## Searching crystals that contain gallium for a target band gap

Which of 9 crystals that contain gallium has a band gap of 4.4 eV, within 0.1 eV? I calculate the band gap with BLYP in VASP 6.6.1, one candidate at a time. All structures come from an earlier relaxation with PBE.

For all candidates, the mean atomic mass is known in advance:

```
candidate          mean atomic mass (u)
GaCuSeS (P-4)                     61.08
GaCuAsBr (R3m)                    72.02
GaAlN2 (P3m1)                     31.18
GaIn2BiSe6 (R3)                   98.22
AlGaIn3As3N2 (Cm)                 69.39
GaPO4 (C222_1)                    27.45
AlGaAsN (Pmm2)                    46.41
GaInS2 (I222)                     62.17
Al2GaInS6 (R3)                    43.09
```

In earlier results for crystals that contain gallium, the band gap mostly falls as the mean atomic mass rises, so a higher mean atomic mass points to a smaller band gap. I picked candidates on that basis.

The first candidate is GaAlN2, with a band gap of 2.7 eV. To bring the value up, I pick GaPO4, with a lower mean atomic mass (27.45 u), and get 4.4 eV. With this result, the search is complete. This is the crystal I was after.